### Which of the crystals that contain scandium has the wanted band gap?

Using revTPSS calculations in VASP 6.6.1, one crystal at a time, we look among 12 crystals that contain scandium for a band gap of 0.916 eV, within 0.080 eV. We start from structures that had already been relaxed with PBEsol.

The table below gives the mean atomic mass of each candidate, which is known in advance.

| candidate | structure | mean atomic mass (u) |
|---|---|---|
| Ca2ScNbO6 | P4/mmm | 31 |
| ScAg2 | I4/mmm | 87 |
| ScNbPb4 | I422 | 161 |
| Sr2ScNbO6 | P4/mmm | 41 |
| ScAlBi2O6 | P4/mmm | 59 |
| Ba2ScNbO6 | P4/mmm | 51 |
| ScZr2TlO6 | Amm2 | 53 |
| Ba2ScCu3O7 | Pmmm | 48 |
| ScHf3N | Cmcm | 119 |
| ScBN2 | P3m1 | 21 |
| Sc3Al2N5 | C2/m | 26 |
| ScAlN2 | P-4m2 | 25 |

For crystals that contain scandium, earlier results indicate that mean atomic mass and band gap mostly run against each other. A higher mean atomic mass tends to mean a smaller value of band gap, and we let this steer the search.

We start with Ba2ScCu3O7, for which the calculation gives 0.000 eV.

Since the result is too low, we choose ScBN2, whose mean atomic mass of 21 u is lower. The calculation gives 1.972 eV.

A linear estimate from the last two points places the target at a mean atomic mass of roughly 35 u. We therefore take Ca2ScNbO6 (31 u), the nearest of those left, and obtain 1.356 eV.

The straight line through the two latest results meets the target at a mean atomic mass of about 38 u. Among the remaining crystals Sr2ScNbO6, with 41 u, is closest, and its result is 0.844 eV.

We have therefore found the crystal we were looking for, after four runs in total.